### Matching a wanted maximum atomic spin moment within a set of crystals of four elements

The search covered 9 crystals of four elements, and the aim was a maximum atomic spin moment of 3.398 μB, within 0.100 μB. The maximum atomic spin moment was obtained for each candidate in turn with PBE in Quantum ESPRESSO 7.5. The atomic positions and cells had been relaxed with PBEsol before the present calculations were made.

The table below lists the density of states near the Fermi level of the candidates, taken from earlier calculations.

```
candidate    structure  DOS within 0.2 eV of the Fermi level (states/eV per atom)
Tl2OsBr3Cl3       Fmm2                                                       0.49
HfRuPb2O6         I4/m                                                       0.29
TiRuBi2O6       P4/mmm                                                       0.45
MnWAsP            P3m1                                                       0.56
HfRuPb2O6         I4mm                                                       0.29
FeRuBi2O6           R3                                                       0.61
Ti4Fe2CN         P-3m1                                                       0.60
CoPtRu2Si4          Pm                                                       0.29
Li2FeCuO4        I-4m2                                                       0.51
```

Earlier results for crystals of four elements had shown that those with a higher density of states near the Fermi level mostly had a larger maximum atomic spin moment, and this guided the choice. Starting with HfRuPb2O6 (I4mm), the calculation gave 1.042 μB. The result fell short of the target, and a candidate with a higher density of states near the Fermi level was chosen, Ti4Fe2CN at 0.60 states/eV per atom. This gave 1.088 μB. Since the result was too low, the search moved to FeRuBi2O6, a crystal with a higher density of states near the Fermi level of 0.61 states/eV per atom. Its value was 3.421 μB. The crystal examined last was accordingly the one being looked for.